# Finding the biaxial strain in the (110) plane that gives Cd2SiSnP4 (I-4) a target mean nearest-neighbour distance

I wanted to find the biaxial strain in the (110) plane at which the mean nearest-neighbour distance of Cd2SiSnP4 (I-4) reaches 2.388 Å, within 0.002 Å, using r2SCAN calculations in the unnamed code. Only the settings -2.4, -1.2, 0, +1.2 and +2.4 % are open to me for calculations.

I started at 0 % and obtained 2.370 Å. The value so far is too low. Since stretching a crystal usually moves its atoms apart, I moved to +1.2 %, which gave 2.378 Å. From a straight line through the last two runs I expected the target near +2.7 %. The run at +2.4 %, the nearest setting, gave 2.387 Å. The result lies within the tolerance of the target, so no further runs are needed.